Using VASP with rev-vdW-DF2, runs for VSn3SeS7 (P3m1) at different values of biaxial strain in the (0001) plane are made until the in-plane stress comes within 0.3 GPa of −1.9 GPa. Only -2, -1, +1 and +2 % are available as settings for the runs.

First run at −2 %: −2.9 GPa. With the value too low and the fact that more stretching needs more tensile stress, +1 % is the next setting to run. It yields 1.2 GPa. Fitting a straight line to the last pair of runs points to about −1.3 %. At −1 %, the nearest setting on offer, the result is −1.3 GPa. Between the neighbouring settings −2 % and −1 % the result passes −1.9 GPa, but neither run lands within tolerance. Best available is −1 % (−1.3 GPa). Interpolating linearly gives about −1.4 %.

The table below collects every run so far, in order of execution.

```json
[
  {"strain (%)": -2, "in-plane stress (GPa)": -2.9},
  {"strain (%)": 1, "in-plane stress (GPa)": 1.2},
  {"strain (%)": -1, "in-plane stress (GPa)": -1.3}
]
```